At which biaxial strain in the (0001) plane does the mean nearest-neighbour distance of W2TeSe3 (P3m1) reach 2.577 Å, within 0.001 Å? We answer this with PBE+D3(BJ) calculations in VASP. For this question, the workflow performs runs at -1, 0, +1 and +2 % and at no intermediate setting.

Starting at 0 %, the calculation gives 2.570 Å. The value so far is too low. Since stretching a crystal usually moves its atoms apart, the search moves to +1 %, which gives 2.577 Å. That is within the tolerance, which ends the search after two runs.